For Li2TaNbO6 (R-3), the strain along [11-20] under uniaxial stress is sought at which a density of 5.977 g/cm³ is obtained, with a tolerance of 0.010 g/cm³. All runs were carried out with PBEsol in VASP 6.6.1. Runs can be carried out at -3, -1.5, 0, +1.5 and +3 % and at no other settings.

Starting at -3 %, the calculation yields 6.128 g/cm³. It is known that stretching a crystal usually lowers its density. With the value so far too high, -1.5 % was therefore calculated next, giving 6.077 g/cm³. A straight line through the last two results reaches the target at about +1.4 %. The nearest available setting, +1.5 %, gives 5.974 g/cm³. At +1.5 %, the value of 5.974 g/cm³ meets the target of 5.977 g/cm³, after three runs in total.